Using PBE in VASP, we look for the thickness of a film with (010) faces that brings the surface energy of Mg2ZnCdO4 (Amm2) to 0.91 J/m², allowing a tolerance of 0.01 J/m². Calculations are available only at the following settings: 4, 8, 12 and 16 Å.

The first run, at 4 Å, gives 2.84 J/m². Starting from an end setting, the search obtained a value above the target, so only settings on the opposite side remain under consideration. Of these, 8 Å is taken next and gives 2.65 J/m². The direction was correct, though the step was not large enough. At 12 Å, further on, the value is 0.91 J/m². This meets the target: at 12 Å, the value is 0.91 J/m², close enough to 0.91 J/m². The search took three runs.